## Screening crystals that contain lithium for a required elastic constant C44

Using PET-OMat-S in UPET, we calculate the elastic constant C44 of 8 crystals that contain lithium one by one until we find a value within 2.0 GPa of 40.2 GPa. The table below lists the volume per atom of each candidate, taken from earlier calculations.

```
candidate,volume per atom (Å³)
Li2P2C (I4/mmm),24.168
Li2InPt (F-43m),16.232
Li4AsCl (R-3m),19.641
Li2Co3Ni3C2 (P-4m2),10.333
SrLiTiH6 (F-43m),12.644
LiFeN (P6_3mc),10.717
Li2Zn2AsP (R3m),16.809
Li2ScTaRh4 (R-3m),14.623
```

We rely on a trend seen earlier for crystals that contain lithium: where the volume per atom is larger, the elastic constant C44 is mostly lower. This helps decide which candidate comes next.

Run 1: Li2ScTaRh4, giving 47.1 GPa. Since the value is too high, the next choice is Li2InPt, whose volume per atom of 16.232 Å³ is larger. It yields 39.2 GPa. This is close enough to the target, and the search among the candidates ends here after two runs.